The question is at which biaxial strain in the (0001) plane the density of Sc2InN3 (P-3m1) reaches 5.895 g/cm³, to within 0.020 g/cm³. Calculations with VASP at the PBE level are used to answer it. Calculations are, however, available only at -2.4, -1.2, 0, +1.2 and +2.4 %, so the answer must be drawn from these settings alone.

The calculation at 0 % returns 5.675 g/cm³. It is known that stretching a crystal usually lowers its density. As the result obtained so far is too low, the search moves accordingly to -1.2 %, where the value is 5.779 g/cm³. Taking the last two results to lie on a straight line gives an estimate of about -2.5 %, and the run is made at the nearest available setting, -2.4 %. It gives 5.887 g/cm³. As this is within the tolerance of the target, the search is complete, having required three runs in all.